### Finding the share of Zn replaced by Mg that gives ZnSiO3 (Ibam) the wanted lattice parameter b

At which share of Zn replaced by Mg does ZnSiO3 (Ibam) have a lattice parameter b of 10.9129 Å? We accept a deviation of 0.0040 Å. The calculations use PBEsol in the unnamed plane-wave code. Only the settings 0, 25, 50, 75 and 100 % can be used for the runs.

The search starts at 25 %, with a result of 10.9010 Å. The value is too low. We do not yet know the direction. A second run at 50 % gives 10.8836 Å. From the last two runs, a straight line points to about 8 %. We use 0 %, the nearest available setting. The result is 10.9111 Å. This is within the tolerance, so the search ends.